## Strain along [0001] under uniaxial stress as a control parameter for the volume per atom of BaTiFe2O6 (R3)

For BaTiFe2O6 (R3), the strain along [0001] under uniaxial stress is varied until the volume per atom comes within 0.01 Å³ of 11.55 Å³, with each setting calculated in VASP at the PBEsol level. Runs are possible at the following settings only: -1, 0, +1 and +2 %.

The initial setting is -1 %, for which the calculation gives 11.44 Å³.
So far the result is too low. It is known that stretching a crystal usually gives it more volume. The search is therefore moved to +1 %, and 11.55 Å³ is obtained.
The search therefore ends, the target of 11.55 Å³ having been reached within the tolerance after two runs.